Looking for the right elastic constant C11 among crystals of space group P4/mmm

Among 12 crystals of space group P4/mmm, the aim is one with an elastic constant C11 of 187.4 GPa, give or take 9.0 GPa. The elastic constant C11 is calculated with SevenNet-l3i5 in SevenNet for one candidate after another.

Earlier calculations already give the volume per atom of each candidate, as the table shows.

| candidate | volume per atom (Å³) |
|---|---|
| BaHf2SnO6 | 14.531 |
| Ca6SiGeO2 | 21.167 |
| Al4Co2NiPt | 12.495 |
| Al4CoCu2Rh | 12.915 |
| NbNi2Rh | 13.459 |
| SrHf2PbO6 | 14.278 |
| BaCaHf2O6 | 14.325 |
| VCd2Ge | 18.475 |
| Nb2CuPt | 16.221 |
| La2MgSiO6 | 11.321 |
| YCd4PO4 | 16.937 |
| Mg2ZnCdSe4 | 21.440 |

Earlier results for crystals of space group P4/mmm show that those with a larger volume per atom mostly have a lower elastic constant C11, which helps guide the choice. Starting with YCd4PO4, the calculation gives 160.3 GPa. Below the target, then. Next in line is Nb2CuPt, chosen for its smaller volume per atom of 16.221 Å³, and it gives 190.1 GPa. That matches the target of 187.4 GPa, so this crystal is the one sought.